I want the biaxial strain in the (001) plane that brings the in-plane stress of BaO2 (I4/mmm) to 4.10 GPa, within 0.50 GPa, and I find it through r2SCAN calculations in VASP. Calculations can be run at -2.4, -1.2, +1.2 and +2.4 %, but not at values in between or beyond these.

At -1.2 %, the first calculation yields -2.50 GPa.

At this point the result was too low. It is known that more stretching needs more tensile stress, so the next run used +2.4 % and gave 3.86 GPa.

The search is complete after two runs, as the result falls within the tolerance.